## Selection of a crystal by bulk modulus among crystals with the rock-salt structure

Among 9 crystals with the rock-salt structure, one with a bulk modulus of 155 GPa (tolerance 3 GPa) is sought. Each candidate is calculated in turn at the PBEsol level in VASP 6.6.1.

Values of mean nearest-neighbour distance for each candidate, from earlier calculations, are listed below.

| candidate | mean nearest-neighbour distance (Å) |
|---|---|
| EuSe | 2.9806 |
| TiSi | 2.5186 |
| CuH | 1.9139 |
| YP | 2.8016 |
| YBi | 3.1184 |
| InSe | 2.9048 |
| AgI | 2.9923 |
| LiF | 2.0015 |
| LaTe | 3.1948 |

Earlier results for crystals with the rock-salt structure show that those with a larger mean nearest-neighbour distance mostly have a lower bulk modulus. This guides the choice of candidates.

1. Starting with YP, the result is 92 GPa.
2. Too low. Moving to a smaller mean nearest-neighbour distance, the next run is LiF (mean nearest-neighbour distance 2.0015 Å), with a result of 74 GPa.
3. LiF moved the result away from the target. The mean nearest-neighbour distance is evidently an incomplete guide, and the search continues. Since the value is below the target, CuH is chosen next for its smaller mean nearest-neighbour distance of 1.9139 Å. It yields 154 GPa.

This crystal is the one sought, and the search ends.